Density of Cu (fcc) and the share of Cu replaced by Al required for a given value

The density of Cu (fcc) is to be brought to 2.8 g/cm³, within 0.3 g/cm³, by adjusting the share of Cu replaced by Al. Each run is an r2SCAN calculation in VASP 6.6.1. The available runs are limited to the settings 0, 25, 50, 75 and 100 %.

A first run at 25 % gives 7.5 g/cm³.

With the value too high and only one run available, the direction is unknown, and a second run at 75 % returns 4.1 g/cm³.

A straight line through the last two runs reaches the target at about 94 %. The nearest available setting, 100 %, gives 2.8 g/cm³.

This falls within the tolerance of the target, so the search ends.

Table of runs, in order of execution:

```
share replaced (%)	density (g/cm³)
25	7.5
75	4.1
100	2.8
```